Goal: a density of 6.644 g/cm³ ± 0.040 g/cm³ for Sr2MgWO6 (I4/m), by varying the pressure. Calculations: PET-MAD-S 1.6, UPET 0.3.1. Only the settings 0, 5, 10 and 20 GPa are available for runs.

A first run at 0 GPa yields 6.438 g/cm³. The value is too low. Since pressure raises the density, the next setting is 10 GPa, which gives 6.859 g/cm³. Drawing a straight line through the last two results gives roughly 4.9 GPa. The closest setting, 5 GPa, yields 6.661 g/cm³. This matches 6.644 g/cm³ within the tolerance. The search ends after three runs.